### Searching crystals of space group R-3 for a given band gap

The task is to find, among 12 crystals of space group R-3, one with a band gap of 2.96 eV, within 0.20 eV. Candidates are calculated one by one with PBE in ABINIT.

Each candidate has a known mean nearest-neighbour distance from earlier work. The values are these:

| candidate | mean nearest-neighbour distance (Å) |
|---|---|
| ZnGeO3 | 1.92 |
| KBiO3 | 2.25 |
| Si | 2.37 |
| KSbO3 | 2.15 |
| CaMgGe2O6 | 1.95 |
| La2WO6 | 2.03 |
| LiSbO3 | 2.02 |
| Al3GaO6 | 1.88 |
| Al2O3 | 1.87 |
| Li6MoO6 | 1.92 |
| CaMgSi2O6 | 1.87 |
| La2MoO6 | 2.02 |

The choice rests on earlier results for crystals of space group R-3. In these, the band gap mostly falls as the mean nearest-neighbour distance rises.

The first candidate is CaMgGe2O6. Its band gap comes out at 3.86 eV.

Too high. Next comes a crystal with a larger mean nearest-neighbour distance, La2WO6 (2.03 Å). Result: 3.02 eV.

This is the crystal that was sought.